# Dependence of the lattice parameter c of Li6BrF5 (P2/m) on pressure

This section determines, by PBE calculations in VASP, the pressure for which the lattice parameter c of Li6BrF5 (P2/m) is 7.1657 Å, within 0.0200 Å. Calculations can be carried out only at the following settings: 0, 2, 4 and 6 GPa.

The search begins at 4 GPa, where the result is 7.1189 Å.

At this stage the result was too low. It is known that pressure usually shortens the lattice parameters. Accordingly, the search moved to 2 GPa, where the calculated value was 7.1989 Å.

For 2 GPa the result was 7.1989 Å, the closest obtained to the target of 7.1657 Å. It nevertheless lies outside the tolerance, as does the result for the other neighbouring setting, and no setting between 2 GPa and 4 GPa is available. Linear interpolation between them gives about 2.8 GPa.